For WMoO6 (P4/mmm), the pressure giving a density of 5.745 g/cm³ within 0.009 g/cm³ is sought through PBE calculations in CP2K. Within this study, simulations are restricted to 0, 2.5, 5 and 7.5 GPa.

We start at 7.5 GPa and obtain 5.797 g/cm³. The value so far is too high. Since pressure raises the density, the next run uses 5 GPa and gives 5.739 g/cm³. The result agrees with the target of 5.745 g/cm³ within the tolerance, and the search is complete. The interpolated setting for exactly 5.745 g/cm³ is about 5.26 GPa.